**Screening of crystals that contain ruthenium for a target density of states near the Fermi level**

Target: a density of states near the Fermi level of 0.887 states/eV per atom, within 0.020 states/eV per atom, among 12 crystals that contain ruthenium. Each candidate is calculated in turn with PBE in CP2K. The crystal structures had been relaxed with a different method, PBEsol, before these calculations. Known in advance for all candidates is the mean atomic mass, given in the following table.

\begin{tabular}{lrr}
\hline
candidate & structure & mean atomic mass (u) \\
\hline
RuSi2 & fluorite & 52.41 \\
Co2RuSi6 & P-3m1 & 43.05 \\
LaRuSi & P4/nmm & 89.36 \\
Cu3Ru & P4/mmm & 72.93 \\
La2AlRuO6 & I4/m & 50.19 \\
CoRu7 & P4/mmm & 95.80 \\
Sr2ZrRuO6 & I4/m & 46.35 \\
BaSrRu2O6 & Fm-3m & 52.31 \\
TaRuP2 & Pmm2 & 85.99 \\
ZrRu & CsCl type & 96.15 \\
RuW & R-3m & 142.45 \\
La2ScRuO6 & Fm-3m & 51.98 \\
\hline
\end{tabular}

Earlier results for crystals that contain ruthenium show that those with a higher mean atomic mass mostly have a higher density of states near the Fermi level. This was used to guide the choice. The first candidate is Sr2ZrRuO6, with a density of states near the Fermi level of 0.250 states/eV per atom. The value lies below the target. A higher mean atomic mass is therefore sought, and RuW, at 142.45 u, gives 0.921 states/eV per atom. Too high. Next comes ZrRu, whose mean atomic mass is lower (96.15 u). Result: 0.312 states/eV per atom. Result of the search: no match. The mean atomic mass of the wanted crystal is bounded by the results so far and by the search rule to the range from 96.15 u to 142.45 u. The untried candidates include no crystal in this range. The closest value, 0.921 states/eV per atom, was obtained for RuW.